Let's find the pressure at which the lattice parameter c of Na2PtO6 (R-3) hits 9.940 Å, within 0.004 Å. We use Quantum ESPRESSO 7.5 with PBE for each run. Keep in mind that runs are possible only at 0, 1.5, 3 and 6 GPa, and at no other setting.

A first run at 0 GPa gives 9.867 Å. Since the first run sat at one end of the range and its value was already too low, there is only one direction left to go. So we move to 1.5 GPa, which gives 9.887 Å. From the last two runs, a linear estimate says about 5.5 GPa. We go to 6 GPa, as close as we can get, and the result is 9.940 Å. This is close enough to 9.940 Å, and we can stop after three runs.